Task: find which of 12 crystals that contain silver had a Debye temperature of 316.74 K, within 6.00 K. The Debye temperature was calculated with PET-OMat-S in UPET 0.3.1, one candidate at a time. Known beforehand, the mean atomic mass of each candidate is listed below.

| candidate | structure | mean atomic mass (u) |
|---|---|---|
| TiAl2Ag | Heusler | 52.4 |
| Ca3Ag3AsP2 | P-62c | 64.5 |
| Ni3Ag2Sn2 | C2/m | 89.9 |
| Al4Ni3Ag | P4/mmm | 49.0 |
| Mn2ZnAg | P4/mmm | 70.8 |
| ZnAg2HgAs2S6 | P1 | 68.7 |
| AlIn3Ag4Se8 | C2 | 89.7 |
| Al2CuAgS4 | I-4 | 44.2 |
| AlCd2AgO4 | I-42m | 53.0 |
| AgAu3 | Cu3Au type | 174.7 |
| Al2NiAg | P-6m2 | 55.1 |
| Cu2AgPt | R-3m | 107.5 |

The next candidate was chosen using earlier results for crystals that contain silver, in which a higher mean atomic mass mostly came with a lower Debye temperature.

First candidate: Al4Ni3Ag. Its Debye temperature came out as 423.96 K.

Too high, so a crystal with a higher mean atomic mass was taken next: Ni3Ag2Sn2 (mean atomic mass 89.9 u). It gave 191.80 K.

A straight line through the last two results put the target at a mean atomic mass of about 67.9 u. Of those left, ZnAg2HgAs2S6 came nearest (68.7 u) and gave 206.31 K.

Result too low. Moved to a lower mean atomic mass with TiAl2Ag (52.4 u): 312.62 K.

The value fell within the tolerance, so the search ended with this crystal.